Goal: find the pressure at which Mg3Zn2O5 (R-3m) has a lattice parameter a of 2.9728 Å (±0.0020 Å). All runs used r2SCAN+rVV10 in the unnamed code. Runs are only available at 0, 2, 4 and 8 GPa.

The first run, at 0 GPa, gives 2.9847 Å. So far the result is too high. Because pressure usually shortens the lattice parameters, the setting moves to 4 GPa, which gives 2.9634 Å.

A linear estimate from the last two runs points to about 2.2 GPa, so I ran the nearest setting, 2 GPa: 2.9737 Å. That is close enough, so the search stops after three runs.

The table lists every run from above in the order it was made.

| pressure (GPa) | a (Å) |
|---|---|
| 0 | 2.9847 |
| 4 | 2.9634 |
| 2 | 2.9737 |